## In-plane stress of Ni2AuSn (Cmcm) as a function of biaxial strain in the (001) plane

At which biaxial strain in the (001) plane does the in-plane stress of Ni2AuSn (Cmcm) reach 2.04 GPa, within 0.50 GPa? We answer this with calculations using PET-MAD-S 1.6 in UPET. Only the following settings can be used in a run: -2.4, -1.2, +1.2 and +2.4 %.

The first setting tried is +2.4 %, which gives 4.09 GPa.

At this point the result is too high. It is known that more stretching needs more tensile stress. Applying this, the next setting is -1.2 %, and the run gives -2.81 GPa.

The linear estimate from the last two runs is about +1.3 %. At +1.2 %, the nearest available setting, the result is 2.21 GPa.

The result meets the target of 2.04 GPa within the tolerance. The search stops here.